Target: density of Ga4As3P (P3m1) at 5.140 g/cm³ ± 0.020 g/cm³. Variable: pressure. Method PBE, program VASP 6.6.1. Runs are available only at 0, 1.5, 3, 4.5 and 6 GPa.

Start at 1.5 GPa. Result: 4.939 g/cm³. The result is too low, and pressure raises the density. That points to 3 GPa, which was run next and gives 5.039 g/cm³. A line through the last two results gives about 4.5 GPa. Nearest setting is 4.5 GPa, result 5.133 g/cm³. The result is close enough to 5.140 g/cm³. Search ends.